Finding the strain along [010] under uniaxial stress that sets the reflectance at 589 nm of PbO (Pbcm)

At what strain along [010] under uniaxial stress does the reflectance at 589 nm of PbO (Pbcm) reach 27.81 %, to within 0.06 %? We answer this with calculations using rev-vdW-DF2 in VASP. Only the settings -1, 0, +1 and +2 % can be computed. Intermediate values are not available.

The opening run is made at 0 %, and it returns 27.63 %.

The result falls short of the target, and one run gives no sense of direction, so the next trial is at +2 %. It returns 27.06 %.

From a linear estimate, about -0.6 % should hit the target. The closest available setting is -1 %, and its result is 27.94 %.

Between -1 % and 0 % there are no further settings, and although their results straddle 27.81 %, neither is close enough. We report -1 % as the closest, at 27.94 %. Drawing a straight line between the two results, the target would be met at about -0.6 %.